We sought the biaxial strain in the (001) plane at which TiInNi2 (Heusler) had a volume per atom of 14.06 Å³, within 0.01 Å³, and answered the question with r2SCAN in VASP 6.6.1. No settings other than -0.75, 0, +0.75 and +1.5 % could be used for the runs.

The value obtained in the first run, at 0 %, was 13.99 Å³.

Because stretching a crystal usually gives it more volume, and the value up to this point was too low, +1.5 % was taken as the next setting. It yielded 14.14 Å³.

A straight line through the last two runs reached the target at about +0.70 %. The nearest available setting was +0.75 %, which gave 14.06 Å³.

It fell within the tolerance, so the search stopped at this point.